At which thickness of a film with (11-20) faces does the surface energy of InAg (WC type) reach 0.552 J/m², within 0.002 J/m²? Calculations with PBEsol in Quantum ESPRESSO answer this. Runs are available only at 4.8, 6.4, 7.9 and 9.5 Å.

The run at 7.9 Å comes first and gives 0.557 J/m². The value is above the target. To find the direction, a second run is made at 6.4 Å, giving 0.615 J/m². That step led away from the target, so the search turns to 9.5 Å and obtains 0.551 J/m². The target of 0.552 J/m² is met within the tolerance, and the search is complete.